## A target effective hole mass among crystals that contain gallium

The aim of this search is to find which of 13 crystals that contain gallium has an effective hole mass of 0.087 mₑ, within 0.009 mₑ. The effective hole mass is calculated with GLLB-SC in GPAW for one candidate at a time. Before these calculations, the structures were relaxed with a different method, PBEsol.

Earlier calculations give the band gap for each candidate, as shown in the following table.

| candidate | structure | band gap (eV) |
|---|---|---|
| AlGa3Sb4 | P-43m | 0.719 |
| GaIn2P3 | P3m1 | 1.318 |
| YAl2Ga4InN8 | Pm | 2.692 |
| AlGaAsP | P3m1 | 2.005 |
| Al2GaAs3 | P3m1 | 1.875 |
| GaAl3As4 | P-4m2 | 2.460 |
| Al2Ga2AsP3 | Pm | 2.078 |
| GaAlP2 | P-4m2 | 2.644 |
| Al3GaAs2P2 | Pm | 2.204 |
| Al4GaInP6 | C222 | 2.755 |
| Ga2InP3 | I-4m2 | 2.183 |
| Ga3SbAsP | Imm2 | 0.744 |
| AlGa2As3 | I-4m2 | 1.612 |

Earlier results suggest a useful rule for crystals that contain gallium: where the band gap is larger, the effective hole mass is mostly larger as well. The search followed this rule in choosing candidates.

The search begins with Al3GaAs2P2, for which the calculation gives 0.311 mₑ.

This is too high, so a crystal with a smaller band gap is tried next: AlGa2As3, whose band gap is 1.612 eV. It gives 0.170 mₑ.

A straight line through the last two results puts the target at a band gap of about 1.264 eV. Of the remaining candidates, GaIn2P3 comes nearest, with 1.318 eV, and it gives 0.203 mₑ.

The calculation for GaIn2P3 departs from the expected trend and moves away from the target. This indicates that other factors besides the band gap play a part. The search continues with the remaining candidates. With the result too high, Ga3SbAsP is chosen next for its smaller band gap of 0.744 eV. It gives 0.114 mₑ.

As this is above the target, the next candidate is AlGa3Sb4, whose band gap of 0.719 eV is smaller. Its calculation yields 0.088 mₑ.

This crystal therefore meets the target of 0.087 mₑ, and no further candidates need to be examined.